**Finding the strain along [11-20] under uniaxial stress that gives ScAlN2 (P3m1) a chosen mean nearest-neighbour distance**

Suppose we need the mean nearest-neighbour distance of ScAlN2 (P3m1) to be 1.9338 Å, within 0.0005 Å. We find the strain along [11-20] under uniaxial stress that achieves this by calculating with PET-OMAD-S in UPET at one setting after another. Only a fixed set of settings is available for the runs, namely -3.6, -2.4, -1.2 and 0 %.

At 0 %, the starting point, the calculation yields 1.9404 Å.

The result so far is too high. Since stretching a crystal usually moves its atoms apart, the next setting should lie on the side that corrects this, so we ran −2.4 %, which gave 1.9341 Å. That is close enough to the target of 1.9338 Å, and no further runs were needed. In total the search took two runs.